Using Stillinger-Weber in LAMMPS 22 Jul 2025, we look for the share of Zn replaced by Cd that brings the lattice parameter a of Zn4SeS3 (Amm2) to 3.96 Å, within 0.01 Å. We treat the settings as a discrete list: 0, 25, 50, 75 and 100 %. A run at any value outside this list is not possible.

We start with 100 % and obtain 4.16 Å. Our first choice is the setting at one end of the range, and the result is too high. Only one side is left to search. We continue with 50 %, which gives 4.03 Å. If we draw a straight line through the last two results, it hits the target near 23 %. At 25 %, the nearest setting, we obtain 3.95 Å. We are now within the tolerance, so no further run is needed. The search takes three runs in total.